At which biaxial strain in the (001) plane does the effective hole mass of Mg5ZnO6 (C2/m) reach 1.783 mₑ, within 0.006 mₑ? Calculations with PBE in VASP answer this. We can compute results at -2, -1, 0, +1 and +2 %, and at no other setting.

A first run at 0 % gives 1.711 mₑ. This is too low. One run does not show which way to go. So a second run is made at −1 %. It gives 1.742 mₑ.

By a linear estimate from the last two runs, the target lies near −2.3 %. The closest setting is −2 %. Its result is 1.786 mₑ. This is within the tolerance, and the search ends.